We look for a crystal with an electron mean free path at 300 K of 8.4 nm, within 1.0 nm, among 15 crystals that contain silver. Each candidate is calculated separately with r2SCAN, using the unnamed plane-wave code. For each candidate, the Drude plasma energy has been computed before. The following table lists these values.

```
candidate   structure  Drude plasma energy (eV)
Al3Ni2Ag       P4/mmm                      7.04
SrCuAgGe2       I-4m2                      5.59
Y3Zn2Ag        P4/mmm                      3.69
TiCu4Ag         F-43m                      3.70
MgScAg2       Heusler                      5.48
Ag3Pt          I4/mmm                      6.66
AgMo3      Cu3Au type                      6.75
AgPtMo2          Pmm2                      4.73
SrAgO2         P4/mmm                      4.53
CuAg2          I4/mmm                      8.85
In2Ag          P4/mmm                      7.36
InAg          WC type                      7.57
Ag2Au            Cmcm                      8.04
AgAu3            Cmmm                      8.70
In3Ni2Ag         Cmmm                      5.56
```

The search is guided by a trend seen in earlier results for crystals that contain silver, where a higher Drude plasma energy mostly comes with a longer electron mean free path at 300 K.

The search starts with SrCuAgGe2. Its calculated electron mean free path at 300 K is 11.3 nm. To bring the value down toward the target, we move to a lower Drude plasma energy with MgScAg2, whose Drude plasma energy is 5.48 eV. Its result is 7.8 nm. This is the crystal the search was looking for, so no further candidates need to be checked.